Goal of this workflow: among 12 crystals that contain copper, find one whose formation energy is within 0.07 eV/atom of -1.55 eV/atom. The candidates are calculated one at a time in MACE at the MACE-MPA-0 level.

For reference, the candidates and their mean nearest-neighbour distances from earlier calculations are:

```
candidate            mean nearest-neighbour distance (Å)
CuSnP2 (I-42d)                                    2.3578
Mg2Zn2CdCuO6 (Cm)                                 2.0064
Cu4TeSeS2 (P-6m2)                                 2.5205
ZrCuSi2 (P4/nmm)                                  2.5421
Ti3AlCu4 (Im-3m)                                  2.6452
Cu2SeO5 (C2/m)                                    1.7751
FeNi4Cu2Pt (P4mm)                                 2.5220
NiCu (P-3m1)                                      2.4981
Al3NiCu2 (P-3m1)                                  2.5198
Cu2BiCl (R3m)                                     2.4045
GaCuSe2 (P6_3/mmc)                                2.3482
BaSrCu4B4O12 (I422)                               1.6078
```

Earlier results for crystals that contain copper show that those with a larger mean nearest-neighbour distance mostly have a higher formation energy. This guides which candidate to try next.

The first candidate is Cu4TeSeS2, and its formation energy comes out at -0.05 eV/atom.

Above target. Going to a smaller mean nearest-neighbour distance, we calculate Cu2SeO5 (1.7751 Å) and get -0.71 eV/atom.

We need to come down, so we try BaSrCu4B4O12, whose mean nearest-neighbour distance of 1.6078 Å is smaller. The calculation gives -2.04 eV/atom.

The search ends here without a match. Based on the results so far and the rule that guided the search, the wanted crystal should have a mean nearest-neighbour distance between 1.6078 Å and 1.7751 Å, but none of the untried candidates falls in that range. The closest result came from BaSrCu4B4O12, at -2.04 eV/atom.